## Volume per atom needed for a chosen pressure in Na (fcc)

We looked for the volume per atom at which the pressure of Na (fcc) comes to 1.1 GPa, allowing a tolerance of 0.1 GPa. Each run used BLYP in VASP. Calculations are available only at the following settings: 32.926, 34.423, 35.92, 37.416, 38.913 and 40.407 Å³.

The search begins at 37.416 Å³, which gives 0.0 GPa. The value so far is too low. Since a smaller volume means a higher pressure, the next setting to try is 34.423 Å³, which gives 0.7 GPa. A straight line through the last two runs reaches the target at about 32.7 Å³. The nearest available setting is 32.926 Å³, which gives 1.1 GPa. That meets the target within the tolerance, which ends the search after three runs.